The task is to pick out, from 11 crystals of space group C2, one with a band gap of 6.2 eV within 0.2 eV. The candidates are calculated singly with PBEsol in ABINIT.

From previous calculations we know the volume per atom for every candidate. Here they are:

```
candidate	volume per atom (Å³)
B3AsO6	10.931
K2GePbO4	17.535
Si2CO6	10.302
ScAlSi2O7	10.414
TaNb3Sb4	20.722
TaNb3P4	15.533
KLiTa2O6	13.679
B3BiO6	11.687
LuScSi2O7	11.889
Si3SnO8	15.599
TaNb3Bi4	22.431
```

Earlier results for crystals of space group C2 show that those with a larger volume per atom mostly have a smaller band gap. We use this to guide the choice.

We began with LuScSi2O7, whose band gap comes out at 4.7 eV. The value is too low, so we went for Si2CO6, which has a smaller volume per atom of 10.302 Å³. It gives 6.2 eV. So this is the crystal we were looking for, and the search ends after two runs.